Aim of this experiment: find the share of Si replaced by Ge that brings the lattice parameter c of Si (C2/m) to 6.53 Å (tolerance 0.01 Å). Method: Tersoff, as implemented in LAMMPS. For this question, only the settings 0, 37.5, 62.5, 75 and 100 % are open to us in the runs.

The starting point is 62.5 %, with a result of 6.50 Å. This is too low, and one point alone does not tell us which way to move. The second run, at 37.5 %, gives 6.41 Å. Drawing a straight line through the last two results, we expect the target near 71 %. The closest setting we can use is 75 %. It gives 6.53 Å. This lies within the tolerance around the target of 6.53 Å, so the search ends after three runs.